Using LDA in VASP 6.6.1, I calculate the electron affinity of 13 films that contain gallium one by one until one comes to 3.9 eV, within 0.1 eV. For the structures themselves I relied on a prior relaxation with r2SCAN.

Earlier calculations give the band gap for each candidate, as listed here.

\begin{tabular}{lrrr}
\hline
candidate & crystal structure & film & band gap (eV) \\
\hline
Ga2SbAs(11-20) & P3m1 & 8.3 Å & 1.0 \\
Al2Ga3Sb4As(100) & Imm2 & 8.6 Å & 0.4 \\
Al2GaAs3(11-20) & P3m1 & 6.0 Å & 0.3 \\
GaTlTe2(100) & I4/mcm & 12.5 Å & 0.6 \\
GaCuO2(11-20) & R-3m & 8.9 Å & 0.8 \\
Ga6SbAs5(10-10) & P31m & 18.2 Å & 0.6 \\
AlGa2As3(010) & Imm2 & 12.1 Å & 0.8 \\
AlGa3InP5(11-20) & R3m & 7.8 Å & 1.2 \\
GaAlAs2(11-20) & P3m1 & 16.0 Å & 1.1 \\
Al2GaIn2P5(11-20) & R3m & 4.0 Å & 2.0 \\
MgGa2SiN4(100) & I-42m & 11.4 Å & 0.2 \\
GaInBiAs(11-20) & R3m & 13.2 Å & 0.2 \\
Al2GaIn2As5(11-20) & R3m & 8.3 Å & 1.1 \\
\hline
\end{tabular}

In earlier results for films that contain gallium, the band gap and the electron affinity mostly move in opposite directions: a larger band gap usually means a smaller electron affinity. I let this guide the search.

The first candidate is GaTlTe2(100), and its electron affinity comes out as 4.9 eV. The result is above the target. I therefore choose GaAlAs2(11-20), with a larger band gap of 1.1 eV, and get 4.2 eV. The last two results, joined by a straight line, point to a band gap of about 1.3 eV. I pick AlGa3InP5(11-20), the nearest remaining candidate with 1.2 eV, which gives 4.4 eV. With AlGa3InP5(11-20) I am further from the target than before, against the rule of thumb. Band gap is not all that matters here, and I keep searching. Since the value is too high, I move to Al2GaIn2P5(11-20), whose band gap is larger at 2.0 eV. The result is 3.9 eV. It matches the target of 3.9 eV within the tolerance, so this is the crystal I was looking for.